### Search over pressure for a given lattice parameter b in WP (Pnma)

PBE calculations in the unnamed code are used to find at which pressure the lattice parameter b of WP (Pnma) equals 3.2287 Å, within 0.0040 Å. The accessible settings are limited to 0, 3, 6 and 12 GPa, and no intermediate values can be run.

The first run, at 0 GPa, gives 3.2690 Å. At this stage the value is too high. Given that pressure usually shortens the lattice parameters, 3 GPa is the setting to try next, and it gives 3.2485 Å.

A straight line through the last two runs reaches the target at about 5.9 GPa. The nearest available setting is 6 GPa, which gives 3.2287 Å. Here the result falls within the tolerance, which concludes the search.